# InSbTe2Se (single layer): biaxial strain in its plane required for a target film height

For InSbTe2Se (single layer), the biaxial strain in its plane giving a film height of 6.89 Å within 0.01 Å is located with PET-OMat-S calculations in UPET 0.3.1. Calculations are available only at -1, -0.5, 0, +0.5 and +1 %.

We start at 0 %, which gives 6.81 Å. The value is too low. Since a single run gives no direction, a second run follows at +1 %, giving 6.74 Å. A straight line through the last two runs reaches the target at about -1.14 %. The nearest available setting, -1 %, gives 6.88 Å. This is within tolerance: -1 % gives 6.88 Å, found in three runs.